The search looked for an effective hole mass of 1.17 mₑ, within 0.05 mₑ, among 9 crystals of space group I-4. Each candidate was calculated in turn in VASP at the PBEsol level.

The minimum direct gap of each candidate, known from earlier calculations, was as follows.

| candidate | minimum direct gap (eV) |
|---|---|
| NaInRe2O8 | 2.0 |
| AlAgSiS4 | 3.0 |
| LaScAlInO6 | 1.9 |
| YNbSi2O8 | 2.8 |
| HfZnCu2Se4 | 1.4 |
| LiIn2CuTe4 | 0.6 |
| LiAgB2Te4 | 1.3 |
| CdGePbS4 | 2.3 |
| Zn2SiSnAs4 | 0.5 |

The search was guided by a trend seen earlier for crystals of space group I-4: where the minimum direct gap was larger, the effective hole mass was mostly larger as well.

First, LiIn2CuTe4 was taken, giving an effective hole mass of 0.19 mₑ. To raise the value, LaScAlInO6 was calculated next, its minimum direct gap being 1.9 eV and thus larger. The result was 1.14 mₑ. This crystal matched the target of 1.17 mₑ, and the search was ended after two runs.